The question is which shear strain between [010] and [100] gives SnO2 (Pbcn) a band gap of 3.147 eV, with a tolerance of 0.004 eV. HSE06 calculations in VASP settle it. Before these calculations, all structures had been relaxed with r2SCAN. Runs are restricted to 0, +1.8, +3.6 and +5.4 %, and the search is confined to these settings.

The search begins at 0 %, with a result of 3.158 eV.

The first run used the setting at one end of the range, and its result was too high. Only settings on one side remain, so the next run used +1.8 %, which gave 3.149 eV. This is within the tolerance. The search is complete after two runs.